For SiGe (P-6m2), where does the mean nearest-neighbour distance hit 2.4843 Å, to within 0.0050 Å, as we vary the share of Ge replaced by Sn? We find out with PET-OMat-S in UPET. Now, runs can be done at 0, 16.7, 50, 83.3 and 100 %, but not at any other setting.

First we try 100 %. That gives 2.5046 Å.

The first run lay at the limit of the available settings, and its value is too high. Of the settings left, 50 % is taken next. The result is 2.4512 Å.

Drawing a straight line through the last two points puts the target near 81 %, so we go to 83.3 %, the closest available setting, and get 2.4875 Å.

That is close enough, and with three runs made the search is finished.